The aim is to find the biaxial strain in the (111) plane at which AlN (zinc blende) has an in-plane stress of 6.48 GPa, to within 0.80 GPa. Each trial setting is calculated with MEAM using LAMMPS. Runs are available at -2, -1, +1 and +2 % and at no other settings.

Starting at -2 %, we get a result of -8.31 GPa. The value obtained so far is too low. Since more stretching needs more tensile stress, the next run uses -1 %, which gives -3.97 GPa. Fitting a straight line through the last two runs, we expect the target near +1.4 %. The closest setting available is +1 %, and there the result is 3.64 GPa. A straight line through the last two runs reaches the target at about +1.7 %. The nearest available setting is +2 %, which gives 6.98 GPa. With this result inside the tolerance, we stop after four runs.